### Finding a crystal with a set Debye temperature among crystals that contain tungsten

We searched 11 crystals that contain tungsten for one with a Debye temperature of 268 K (within 10 K). Candidates were calculated one after another with CHGNet 0.3.0 in the chgnet package.

The candidates and their already known mean atomic masses were as follows.

| candidate | structure | mean atomic mass (u) |
|---|---|---|
| WSi2 | P6_222 | 80 |
| WMoO6 | P4/mmm | 47 |
| TaWO5 | Amm2 | 64 |
| Ti3WPb3O12 | R3 | 60 |
| HfWO5 | Pmma | 63 |
| W3MoO12 | Cm | 52 |
| TiWO5 | Pmn2_1 | 45 |
| WP | WC type | 107 |
| WMo3O12 | Im-3m | 41 |
| W3MoO12 | Im-3m | 52 |
| WSn3Pb3O12 | R3 | 71 |

Earlier results had shown that, for crystals that contain tungsten, the mean atomic mass and Debye temperature mostly move in opposite directions, a higher mean atomic mass going with a lower Debye temperature. This informed the choice.

1. For HfWO5, the first candidate, the result was 447 K.
2. This was too high, so a crystal with a higher mean atomic mass came next: WSi2, whose mean atomic mass is 80 u. It gave 197 K.
3. From a linear estimate through the last two results, the target lay near a mean atomic mass of 75 u. Of the candidates left, WSn3Pb3O12 came closest with 71 u. It gave 300 K.

Between 71 u and 80 u was where the mean atomic mass of the wanted crystal should have been, according to the search rule and the results collected. When the search ended, no candidate left untried had a mean atomic mass in that range. The result nearest to it came from WSn3Pb3O12, at 300 K.